**Searching over the biaxial strain in the (0001) plane for a wanted minimum direct gap of MgAl2SnO6 (P-3m1)**

Our goal is a minimum direct gap of 1.276 eV for MgAl2SnO6 (P-3m1), within 0.020 eV, and the setting we can change is the biaxial strain in the (0001) plane. We find it by running HSE06 calculations in VASP 6.6.1. Before these calculations, the crystal structures had been relaxed with PBE+D3(BJ). Before we look for an answer, keep in mind that calculations can only be run at a fixed set of settings, namely -3, -2, -1 and 0 %.

To start, we run the calculation at -2 %. It gives 1.490 eV.

The result is higher than we want, but one run cannot tell us the direction to take. We therefore make a second run at -1 %, which gives 1.387 eV.

A straight line through the last two runs reaches the target at about +0.1 %. The nearest setting available is 0 %, and it gives 1.269 eV.

This is close enough to the target of 1.276 eV, so the search ends after three runs.